Using VASP 6.6.1 with r2SCAN, runs at several values of the pressure are made until the density of HfV4C3 (P6_3/mmc) is within 0.010 g/cm³ of 7.771 g/cm³. Runs are available only at the following settings: 0, 2.5, 5 and 7.5 GPa.

Starting at 5 GPa, the calculation gives 7.937 g/cm³. Going to 2.5 GPa is the natural next step, because the value is too high and pressure raises the density. The run at 2.5 GPa gives 7.854 g/cm³. A linear estimate from the last two runs points to about 0.0 GPa. The run is made at 0 GPa, the nearest available setting, and yields 7.767 g/cm³. That is within the tolerance of the target, so the search ends after three runs in total.

Here is the full list of runs, kept in the order in which they were made.

| pressure (GPa) | density (g/cm³) |
|---|---|
| 5 | 7.937 |
| 2.5 | 7.854 |
| 0 | 7.767 |